### A scan over the biaxial strain in the (001) plane to reach a wanted band gap for ZrHf3O8 (P-4m2)

For ZrHf3O8 (P-4m2), we look for the biaxial strain in the (001) plane at which the band gap comes to 3.89 eV within 0.03 eV. All runs use PBE and are done in GPAW. Runs can be done at -2.4, -1.2, 0, +1.2 and +2.4 %, but not at any setting in between or beyond.

Our starting point is 0 %, which gives 4.32 eV. The value is above the target, but one run alone cannot tell us which way to move. A second run at +1.2 % gives 4.11 eV. A straight line through the last two runs reaches the target at about +2.5 %. The nearest available setting is +2.4 %, which gives 3.87 eV. That falls close enough to 3.89 eV, and the search is done.